This search looks for the share of In replaced by Al giving In3Se2S (single layer) a lattice parameter b of 19.9501 Å, with a tolerance of 0.0800 Å. Each run is an r2SCAN calculation in VASP. Only 0, 33.3, 50, 83.3 and 100 % are on offer as run settings.

The first run, at 100 %, gives 19.1737 Å. As the opening run used the end-most setting and the result was too low, the search can only go one way from here. 83.3 % gave 19.4567 Å. The last two runs, joined by a straight line, point to roughly 54 %. Running at 50 %, the nearest available, gives 19.9202 Å. That is near enough to 19.9501 Å. Search finished after three runs.